Screening crystals of the CsCl type for a crystal with a given elastic constant C44

Target: an elastic constant C44 of 31 GPa, with a tolerance of 2 GPa. Candidates: 15 crystals of the CsCl type. Each is calculated in turn with PET-MAD-S 1.6 in UPET. For each candidate, the mean nearest-neighbour distance from earlier calculations is listed here.

```json
[
  {"candidate": "ScCd", "mean nearest-neighbour distance (Å)": 3.0592},
  {"candidate": "ZnAu", "mean nearest-neighbour distance (Å)": 2.7264},
  {"candidate": "YCd", "mean nearest-neighbour distance (Å)": 3.2369},
  {"candidate": "MgNi", "mean nearest-neighbour distance (Å)": 2.6057},
  {"candidate": "LiAg", "mean nearest-neighbour distance (Å)": 2.7268},
  {"candidate": "CdAg", "mean nearest-neighbour distance (Å)": 2.8995},
  {"candidate": "MgAg", "mean nearest-neighbour distance (Å)": 2.8581},
  {"candidate": "ZrRu", "mean nearest-neighbour distance (Å)": 2.8323},
  {"candidate": "LaHg", "mean nearest-neighbour distance (Å)": 3.3776},
  {"candidate": "TlCl", "mean nearest-neighbour distance (Å)": 3.3249},
  {"candidate": "CdAu", "mean nearest-neighbour distance (Å)": 2.9030},
  {"candidate": "YAu", "mean nearest-neighbour distance (Å)": 3.1168},
  {"candidate": "YHg", "mean nearest-neighbour distance (Å)": 3.2180},
  {"candidate": "TlI", "mean nearest-neighbour distance (Å)": 3.6866},
  {"candidate": "HfRu", "mean nearest-neighbour distance (Å)": 2.8050}
]
```

Earlier results for crystals of the CsCl type show that those with a larger mean nearest-neighbour distance mostly have a lower elastic constant C44. We use this to guide the choice.

We start with ZrRu. Its elastic constant C44 comes out as 40 GPa.

The value is above the target. A larger mean nearest-neighbour distance is therefore sought, and CdAu (2.9030 Å) is calculated next, giving 35 GPa.

The last value is too high. A larger mean nearest-neighbour distance points to ScCd, at 3.0592 Å, which gives 56 GPa.

ScCd does not follow the rule of thumb: its result lies further from the target. Other things besides the mean nearest-neighbour distance matter, and the search continues. To lower the result, the search moves to a larger mean nearest-neighbour distance with LaHg (3.3776 Å), which gives 24 GPa.

Drawing a straight line through the two latest results gives a mean nearest-neighbour distance of about 3.3079 Å. We take TlCl, at 3.3249 Å the closest of those left, and get 9 GPa.

Contrary to the rule of thumb, TlCl takes us further from the target. The mean nearest-neighbour distance is clearly not the only factor, and we continue. Because the result is too low, YAu is calculated next. Its mean nearest-neighbour distance of 3.1168 Å is smaller, and it yields 29 GPa.

That matches the target within the tolerance. This crystal is the one we were looking for.